Out of 9 crystals of the CdI2 type, we wanted the one whose mean nearest-neighbour distance is 2.5148 Å, give or take 0.0200 Å. Each candidate was calculated in turn with SevenNet-l3i5, using SevenNet 0.13.0.

The mean atomic mass of every candidate was known beforehand. Here it is:

```
candidate  mean atomic mass (u)
Al2Co                      37.6
PtBi2                     204.3
NiSi2                      38.3
Ag2F                       78.2
LiAu2                     133.6
Al2Re                      80.1
Co2Pd                      74.8
Ta2C                      124.6
Co2Ir                     103.4
```

Earlier results for crystals of the CdI2 type show that those with a higher mean atomic mass mostly have a larger mean nearest-neighbour distance. That gives a sensible way to choose which candidate to try.

The first candidate is Al2Re, and its mean nearest-neighbour distance comes out at 2.5939 Å.

The value is too high. Going to a lower mean atomic mass leads to Co2Pd at 74.8 u, which gives 2.5099 Å.

That is close enough to 2.5148 Å, so the search stops with this crystal.